The task is to find, among 12 crystals that contain hafnium, a crystal with a mean nearest-neighbour distance of 2.536 Å, give or take 0.040 Å. Calculations with MACE-MPA-0, carried out in MACE, are made for one candidate after another.

Below, the candidates are listed together with their mean atomic mass, which is already known.

```
candidate  structure  mean atomic mass (u)
HfCoSi4         Amm2                  58.3
Hf2Nb          P-3m1                 150.0
HfGe3         I4/mmm                  99.1
Zr2HfVO8        Pmm2                  45.0
HfNb3O8         Imm2                  48.8
Zr2HfCN2      I4/mmm                  66.8
Hf3SnO8         Immm                  65.2
Zr3Hf2S10     I4/mmm                  63.4
ZrHf3           Pmm2                 156.7
HfSnSe4         Cmmm                 102.2
HfNbSn2O8      P-4m2                  53.1
HfV3Se8           P1                  80.3
```

For crystals that contain hafnium, earlier results suggest that the mean atomic mass and the mean nearest-neighbour distance tend to rise together: a higher mean atomic mass mostly comes with a larger mean nearest-neighbour distance. This guides the choice of candidates. We start with HfSnSe4, for which the calculation gives 2.656 Å. Since the value lies above the target, we turn to a crystal with a lower mean atomic mass, namely HfV3Se8 with 80.3 u, and obtain 2.554 Å. This is within the tolerance around the target of 2.536 Å, so the crystal sought has been found.